Which of 12 crystals of three elements has a minimum direct gap of 0.604 eV, within 0.080 eV? Candidates were calculated one at a time using r2SCAN+rVV10 in VASP. Earlier calculations had given the following values of formation energy for the candidates.

| candidate | structure | formation energy (eV/atom) |
|---|---|---|
| Al2TeSe | R3m | −0.5936 |
| Al2SeS | P-6m2 | −0.9289 |
| AlBN2 | R3m | −1.1938 |
| LiCdAs | half-Heusler | −0.5686 |
| Zr3HfS8 | P-4m2 | −1.6414 |
| Mg4Te3S | Cm | −1.1542 |
| Pb2TeSe | Pmn2_1 | −0.5631 |
| MoTeSe | P6_3mc | −0.5028 |
| Cu7AuO4 | P2/m | −0.4489 |
| W3MoSe8 | P-6m2 | −0.6428 |
| Ge3Sn5O8 | Cm | −1.2396 |
| MoTeS | P6_3mc | −0.6233 |

For crystals of three elements, earlier results indicated that the minimum direct gap was mostly smaller where the formation energy was higher. The search made use of this.

Run one was done for Al2TeSe and gave 1.771 eV. Too high. The next candidate, Cu7AuO4, had a higher formation energy (−0.4489 eV/atom) and gave 0.646 eV. This crystal fulfilled the target, 0.604 eV, and the search ended after two runs.